# Which of the crystals that contain tantalum has the wanted mean nearest-neighbour distance

Here we search 14 crystals that contain tantalum for a mean nearest-neighbour distance of 2.53 Å, allowing 0.03 Å. The calculations use MACE-MPA-0 in MACE and treat one candidate at a time.

The following table shows the mean atomic mass for all candidates, taken as known.

| candidate | mean atomic mass (u) |
|---|---|
| TiTaN (Cmmm) | 81 |
| TaP4 (C2/c) | 61 |
| TaWSe4 (Cmmm) | 113 |
| NaLiTa2O6 (Cmmm) | 49 |
| ScTaPb2O6 (Amm2) | 74 |
| TaNbRu3W (P4mm) | 127 |
| Ta3NbAl4O16 (Immm) | 42 |
| TaW7 (Im-3m) | 183 |
| Sr2TaInO6 (P4/mmm) | 57 |
| Ta2Co3NiRu2 (C2/m) | 100 |
| TaGa3 (I4/mmm) | 98 |
| TaAl2 (Cmmm) | 78 |
| TaNb3O10 (Pm) | 44 |
| TaAu (P4/nmm) | 189 |

Among crystals that contain tantalum, a higher mean atomic mass has mostly gone together with a larger mean nearest-neighbour distance in earlier results. This helps us decide which candidate to try next.

1. The first candidate is NaLiTa2O6, and its mean nearest-neighbour distance comes out as 2.09 Å.
2. We are below the target, and a crystal with a higher mean atomic mass comes next: TaWSe4, at 113 u. Its result is 2.53 Å.

This is close enough to the target, so we have found the crystal in question.